The aim was a density of 4.851 g/cm³ for AlGaSbAs (Pmm2), within 0.006 g/cm³, by varying the biaxial strain in the (001) plane. Calculations used PBEsol in VASP 6.6.1. Only -2.4, -1.6, -0.8 and 0 % are available as settings for the runs.

We started at -0.8 %. This gives 4.762 g/cm³. The current result is too low. Because stretching a crystal usually lowers its density, the search moved to -1.6 %, which gave 4.804 g/cm³. The linear estimate is -2.50 %. The nearest setting we can use is -2.4 %. It gives 4.848 g/cm³. The target was 4.851 g/cm³, and this result is within the tolerance. The search ended after three runs.